### Finding the biaxial strain in the (111) plane that gives ZnSe (zinc blende) a chosen density

Which biaxial strain in the (111) plane gives ZnSe (zinc blende) a density of 5.438 g/cm³, within 0.010 g/cm³? To find out, we calculate the density with PBEsol in GPAW 26.7.0 at several settings. We can carry out runs at -1, 0, +1 and +2 % and at no other settings.

At 0 %, the starting point, the result is 5.371 g/cm³.

So far the value is too low. Physics gives a clear hint here: stretching a crystal usually lowers its density. Following that hint, we move to -1 % and obtain 5.444 g/cm³.

That is close enough to the target of 5.438 g/cm³, so we stop.